For GaAl3As4 (P-43m), the biaxial strain in the (111) plane is sought at which the mean nearest-neighbour distance comes to 2.442 Å, within 0.002 Å. Each run is a calculation with PBE+D3(BJ) in Quantum ESPRESSO. The set of settings at which calculations were possible is limited to -2.25, -1.5, -0.75 and 0 %.

Calculated at 0 %, the value is 2.455 Å.

The value obtained so far is too high. Since stretching a crystal usually moves its atoms apart, the next run uses -1.5 %, which gives 2.433 Å.

Drawing a straight line through the two most recent results suggests about -0.89 %. The run is therefore made at -0.75 %, the nearest available setting, and yields 2.443 Å.

This lies within the tolerance around the target of 2.442 Å, and the search ends after three runs.